This workflow looks for the pressure that brings the lattice parameter a of Pt3Sn (Cu3Au type) to 4.058 Å, with a tolerance of 0.002 Å. The calculations use MACE-MPA-0 in MACE 0.3.16. Runs are available only at the following settings: 0, 2.5, 5 and 7.5 GPa.

Starting at 7.5 GPa, the calculation returns 4.012 Å. The next setting follows from the fact that pressure usually shortens the lattice parameters. Since the value so far is too low, the run is made at 5 GPa, and the result is 4.027 Å.

The last two results define a straight line that reaches the target at about −0.2 GPa. Since the closest setting available is 0 GPa, the next run uses it and gives 4.058 Å. This value matches 4.058 Å within the tolerance, which ends the search.